Finding the thickness of a film with (100) faces that gives CdAg2SiS4 (I-42m) a chosen mean nearest-neighbour distance

This page records a search for the thickness of a film with (100) faces at which the mean nearest-neighbour distance of CdAg2SiS4 (I-42m) comes to 2.2328 Å, with a tolerance of 0.0010 Å. All runs use PBEsol in the unnamed code. Any answer must be taken from the settings that can actually be run, which are 5.5, 8.3, 11 and 13.8 Å.

The search begins with a run at 13.8 Å, giving 2.2528 Å. The first setting tried sits at the edge of the range, and the result was too high. Only settings on one side are left to try. 11 Å comes next and yields 2.2439 Å. Right direction, not far enough: the next run goes on to 8.3 Å and gives 2.2438 Å. Since the last step fell short of the target while moving the right way, we continue to 5.5 Å. The result is 2.2324 Å. The result lies within the tolerance, which ends the search after four runs.